## Which biaxial strain in the (001) plane yields the wanted density in GaP (zinc blende)

At what biaxial strain in the (001) plane does the density of GaP (zinc blende) reach 4.182 g/cm³, within 0.010 g/cm³? Calculations with r2SCAN in VASP answer this. The choice of setting is limited to -2.4, -1.2, 0, +1.2 and +2.4 %.

We start at 0 % and get 4.126 g/cm³.

So far the result is too low. We know that stretching a crystal usually lowers its density. That points to -2.4 %, which gives 4.247 g/cm³.

The linear estimate from the last two runs is about -1.1 %. We take -1.2 %, the nearest available, and obtain 4.185 g/cm³.

This meets the target, 4.182 g/cm³, within the tolerance. The search took three runs.